### Finding the pressure that gives VGe2BiS5 (P3m1) the wanted mean nearest-neighbour distance

This part concerns VGe2BiS5 (P3m1). Using rVV10 calculations in the unnamed plane-wave code, I search for the pressure at which its mean nearest-neighbour distance is 2.6388 Å, give or take 0.0030 Å. My runs are restricted to 0, 1.5, 3 and 6 GPa.

My first calculation was at 6 GPa. The result is 2.5762 Å.

The value so far was too low. Since pressure usually brings the atoms closer together, I moved to 1.5 GPa, on the side this points to, and obtained 2.6199 Å.

The linear estimate from the last two runs is about -0.4 GPa. At 0 GPa, the nearest setting I can use, the result is 2.6385 Å.

Since this is within the tolerance, no further runs were needed.